Matching a wanted mean nearest-neighbour distance within crystals that contain chlorine

Among 10 crystals that contain chlorine, find one with a mean nearest-neighbour distance of 3.4639 Å (tolerance 0.0400 Å). Calculations: MACE-MPA-0 in MACE 0.3.16, one candidate per run. Known mean atomic mass of each candidate:

| candidate | mean atomic mass (u) |
|---|---|
| Sc2PCl3 (P4/mmm) | 37.87 |
| Rb5ICl4 (P4/mmm) | 69.60 |
| La3ScCl4O4 (I4mm) | 55.62 |
| Tl2ICl (P4/mmm) | 142.78 |
| InCdS2Cl (P2/m) | 65.36 |
| TiPtP2Cl2 (P2/m) | 62.63 |
| Sc2MnS4Cl2 (I4/mmm) | 38.22 |
| Cs2InAgCl6 (Fm-3m) | 70.12 |
| La6In8ICl (I4/m) | 119.65 |
| Ag10P2S8ICl3 (Cm) | 67.93 |

Going by past results for crystals that contain chlorine, those with a higher mean atomic mass mostly show a larger mean nearest-neighbour distance, and the candidate is chosen accordingly. InCdS2Cl goes first and gives a mean nearest-neighbour distance of 2.6009 Å. Too low. A higher mean atomic mass should help, so the next candidate is Tl2ICl, with a mean atomic mass of 142.78 u. It gives 3.4465 Å. This crystal fits, so the search stops.